This search looks for the share of Cl replaced by I that gives CrCl3 (single layer) a maximum atomic spin moment of 2.856 μB, within 0.020 μB. Each run is a calculation with r2SCAN in GPAW 26.7.0. The geometries used here were relaxed in advance with PBE. The calculations could be run only at 0, 16.7, 66.7, 83.3 and 100 %.

At 0 %, the first calculation yields 2.788 μB. Starting at one end of the range gave a value below the target. The search can now only go in one direction. It continues with 16.7 %. The result there is 2.819 μB. The last step went the right way, but not far enough. The next run goes further, to 83.3 %, and gives 2.936 μB. The target is caught between 16.7 % and 83.3 %. So we run at 66.7 %, inside that range. It yields 2.917 μB. The two neighbouring settings 16.7 % and 66.7 % enclose the target of 2.856 μB. Yet neither result lands within the tolerance. There is no setting in between to try. The best available is 16.7 %, at 2.819 μB. A linear estimate places the target near 36 %.